Using r2SCAN in the unnamed code, we calculate the band gap of 10 films that contain gallium one at a time until one lies within 0.040 eV of 1.670 eV. Known values of the mean nearest-neighbour distance from earlier calculations are given for all candidates in the table below.

| candidate | crystal structure | film | mean nearest-neighbour distance (Å) |
|---|---|---|---|
| Al2GaP3(11-20) | P3m1 | 7.7 Å | 2.33 |
| Ga3InSb2As2(11-20) | P3m1 | 4.3 Å | 2.48 |
| LuGaO3(001) | C2/m | 17.9 Å | 1.90 |
| ThGaRh(10-10) | P-62m | 6.1 Å | 2.68 |
| AlGa4As5(11-20) | R3m | 4.0 Å | 2.39 |
| AlGa2As3(100) | Imm2 | 8.0 Å | 2.43 |
| InGaZnO4(11-20) | R3m | 8.4 Å | 1.94 |
| GaInO3(0001) | R-3 | 9.4 Å | 1.98 |
| Ga2InAs3(100) | I-4m2 | 4.2 Å | 2.43 |
| AlGaIn2P4(010) | Cm | 10.0 Å | 2.40 |

Earlier results for films that contain gallium suggest a rule. Those with a larger mean nearest-neighbour distance mostly show a smaller band gap, and this steers the choice.

We start with ThGaRh(10-10) and obtain a band gap of 0.000 eV. This is too low, so the next candidate has a smaller mean nearest-neighbour distance: InGaZnO4(11-20), with 1.94 Å. It gives 1.894 eV. A straight line through the last two results puts the target at a mean nearest-neighbour distance of about 2.03 Å. Of those left, GaInO3(0001) comes nearest (1.98 Å), and it gives 2.462 eV. The result for GaInO3(0001) moved away from the target, against the rule of thumb. The mean nearest-neighbour distance is therefore not all that counts, and the search goes on. Since the value is above the target, the next choice is Al2GaP3(11-20), whose mean nearest-neighbour distance is larger at 2.33 Å. The result is 1.690 eV. The search ends with this crystal, which meets the target after four runs.